In this section, the pressure was sought at which the change in volume per atom of SiGe (P-6m2) reached -1.3 % to within 0.1 %. The runs were made with PBE in VASP. Only the settings 0.5, 1, 1.5 and 2 GPa were open to calculation.

The value obtained in the first run, at 2 GPa, was -2.5 %. A value that was too low came from the first run, which had used the outermost setting. This left settings on a single side, and the run with 1.5 GPa that came next gave -1.9 %. A straight line through the last two runs reached the target at about 1.00 GPa. The nearest available setting was 1 GPa, which gave -1.3 %. It fell within the tolerance, so the search stopped at this point.